Calculations with PBEsol in GPAW are used to locate the pressure at which TiNbV2O8 (P2/m) has a lattice parameter a of 4.5686 Å, within 0.0030 Å. Calculations are available only at 0, 2.5, 5 and 7.5 GPa.

Beginning at 0 GPa, the calculation returns 4.6246 Å. It is known that pressure usually shortens the lattice parameters. Given a result that is too high, the search continued with 2.5 GPa, which gave 4.6056 Å. A straight line through the previous two results crosses the target at about 7.4 GPa. Taking the nearest available setting, 7.5 GPa, yields 4.5697 Å. The value falls within the tolerance, which ends the search after three runs.